Search for a target minimum direct gap among crystals that contain nitrogen

The target was a minimum direct gap of 0.625 eV, within 0.100 eV, and the candidates were 11 crystals that contain nitrogen. I calculated them one at a time with PBE in Quantum ESPRESSO. I used structures that had been relaxed beforehand with PBEsol. Each candidate's mean atomic mass was known in advance and is given here.

| candidate | structure | mean atomic mass (u) |
|---|---|---|
| LaVN2F2 | Imma | 42.6 |
| AlN | wurtzite | 20.5 |
| InAlN2 | R-3m | 42.5 |
| BN | wurtzite | 12.4 |
| Sn3N4 | P31c | 58.9 |
| Lu3InN4 | P4/mmm | 87.0 |
| Ge3N4 | P31c | 39.1 |
| AlGa2N3 | P3m1 | 34.7 |
| YAl4N5 | R-3m | 26.7 |
| Ga2BiN3 | Cm | 65.1 |
| Y3Al2GaN6 | P3m1 | 39.5 |

For crystals that contain nitrogen, a higher mean atomic mass had mostly gone with a smaller minimum direct gap in earlier results. I chose candidates with that in mind.

First I calculated Ga2BiN3. Its minimum direct gap was 0.794 eV. The result was above the target, so the next candidate needed a higher mean atomic mass. I chose Lu3InN4 (87.0 u), which gave 0.589 eV. That matched the target of 0.625 eV within the tolerance, which made this crystal the answer.